The question is which of 10 films that contain oxygen has an ionisation energy of 7.539 eV, within 0.100 eV. The ionisation energy is calculated with r2SCAN in the unnamed code, one candidate at a time. The band gap of each candidate, known from earlier calculations, is listed below.

```
candidate	crystal structure	film	band gap (eV)
KClO3(010)	P2_1/m	16.8 Å	5.7
ZrO2(010)	Pca2_1	5.1 Å	3.8
MgTaNbO6(100)	P-42_1m	4.7 Å	3.5
Mg2ZnO3(11-20)	P-3m1	7.5 Å	1.7
Bi2SO2(001)	Pnnm	7.6 Å	2.0
Si2N2O(010)	Cmc2_1	8.3 Å	3.6
Al2O3(001)	C2/m	11.0 Å	3.6
ThSO(100)	P4/nmm	9.8 Å	2.3
GeO2(101)	rutile	7.3 Å	2.9
Ba3ZnN2O(110)	P4/mmm	8.6 Å	0.8
```

In films that contain oxygen, as earlier results show, the ionisation energy mostly rises with the band gap, being higher where the band gap is larger, and the choice follows this.

The first candidate is ThSO(100), with an ionisation energy of 5.109 eV.

Since the result is too low, ZrO2(010) is taken next, with its larger band gap of 3.8 eV. It gives 7.515 eV.

This is the crystal in question, and no further candidates need be examined.